The task is to find, among 14 crystals that contain tellurium, one whose density is 6.110 g/cm³, within 0.100 g/cm³. Candidates are calculated one after another with PET-OMat-S+D3(BJ) in UPET 0.3.1. The mean atomic mass of each candidate is already known and listed below:

| candidate | structure | mean atomic mass (u) |
|---|---|---|
| Ga3In3Te4Se2 | Cm | 101.8 |
| Zn2BeHgTe4 | I-42m | 106.3 |
| GaSb3Te4Se2 | Pm | 110.3 |
| Bi5SbTe8Se | Cm | 151.1 |
| Te2C | rutile | 89.1 |
| Zn5TeSeS3 | Imm2 | 63.0 |
| ZnCd6Te6S | Cm | 109.8 |
| Bi2Sb4Te7Se2 | C2/m | 130.4 |
| Bi4TeSe5 | C2/m | 135.8 |
| MgZn2Cd3Hg2Te8 | C2 | 119.6 |
| Bi4TeSe3S2 | Cm | 126.5 |
| Hg4TeSe2S | P-42m | 140.0 |
| ZrTe5 | Cmcm | 121.5 |
| InSbTe2Se | R3m | 114.2 |

Earlier results for crystals that contain tellurium show that those with a higher mean atomic mass mostly have a higher density. We use this to guide the choice.

The calculation for ZnCd6Te6S, our first candidate, gives a density of 5.673 g/cm³.

Because the result is too low, MgZn2Cd3Hg2Te8 is calculated next. Its mean atomic mass of 119.6 u is higher, and it yields 6.052 g/cm³.

The result is close enough to 6.110 g/cm³, so we have found the crystal we were after.